## Which of the films that contain aluminium has the wanted electron affinity

The question here is which of 11 films that contain aluminium has an electron affinity of 2.95 eV, within 0.06 eV. The electron affinity is calculated with vdW-DF-cx in SIESTA, one candidate at a time. The atomic positions and cell shapes were taken from a prior relaxation with PBE. Earlier calculations provide the band gap for all candidates. They are collected here.

```
candidate        crystal structure                     film  band gap (eV)
TaAlN2O(010)                    Cc                   12.2 Å           1.40
Sc2Al3N5(11-20)                  –   8 Å, Sc at the surface           2.30
Ga3AlN4(10-10)                   –  11 Å, Al at the surface           1.62
Al4SiC2(11-20)                R-3m                    3.6 Å           0.70
AlBN2(11-20)                  P3m1                    7.1 Å           2.11
Al3Ga2N5(11-20)                  –   8 Å, Ga at the surface           2.36
ScAl2InO6(001)              P2_1/c                    5.1 Å           2.15
AlGa2SbAs2(100)              I-4m2                    8.4 Å           0.87
Al2O3(110)                    C2/m                   11.4 Å           3.18
AlN(11-20)                wurtzite                    7.8 Å           2.75
Al4InSb5(100)                 Imm2                    6.7 Å           0.20
```

Earlier results for films that contain aluminium show that those with a larger band gap mostly have a smaller electron affinity. This guides the choice of the next candidate.

The search begins with Sc2Al3N5(11-20), and the result is 1.19 eV. Too low. Moving to a smaller band gap, the search takes Al4SiC2(11-20), at 0.70 eV, which returns 3.65 eV. A linear estimate from the last two results points to a band gap of about 1.16 eV. The closest candidate left is TaAlN2O(010), at 1.40 eV. It gives 3.58 eV. The result lies above the target, so the search moves to a larger band gap. AlBN2(11-20), at 2.11 eV, gives 2.92 eV. So this is the crystal that was looked for, and no further candidates need to be checked.